Here is a search problem. Which of these 10 films with (010) faces has an ionisation energy of 5.3 eV to within 0.1 eV? We answer it with VASP 6.6.1 at the HSEsol level, one candidate after another. The structures used here were relaxed beforehand with PBE.

From earlier calculations we already know the band gap of every candidate:

```
candidate        crystal structure             film  band gap (eV)
YScInN3(010)                  Imm2            9.5 Å           2.36
TiSiO4(010)                 Pmn2_1            9.0 Å           4.49
ZnHg2Te3(010)                 Imm2           13.8 Å           1.13
GeSnSb2Te5(010)                 Cm            6.2 Å           0.93
SiGeSn(010)                     Cm  4.2 Å, H-capped           2.56
Li2ScBiS4(010)                C2/m            9.5 Å           1.81
NaCuO2(010)                   C2/m            8.3 Å           1.44
Li4SiGeS6(010)                  Cm            5.9 Å           3.47
Al5SbAs3P(010)                Imm2            4.1 Å           2.08
SnS(010)                      Pnma            8.0 Å           1.56
```

Earlier results for films with (010) faces show that those with a larger band gap mostly have a higher ionisation energy. We use this to guide the choice. As a first try we take Li4SiGeS6(010). The calculated ionisation energy is 6.5 eV. That's above the target. Next is Al5SbAs3P(010), whose band gap is smaller at 2.08 eV, and it gives 5.6 eV. Drawing a straight line through the last two points, we expect the target near a band gap of 1.62 eV. The closest candidate left is SnS(010), at 1.56 eV. Its result is 5.5 eV. Since the result exceeds the target, the next candidate has a smaller band gap. This is NaCuO2(010) (1.44 eV), which gives 4.9 eV. The search ends without finding a suitable crystal. By our rule and the values computed so far, the band gap should lie between 1.44 eV and 1.56 eV, yet none of the remaining candidates falls there. The closest result was for SnS(010), which gave 5.5 eV.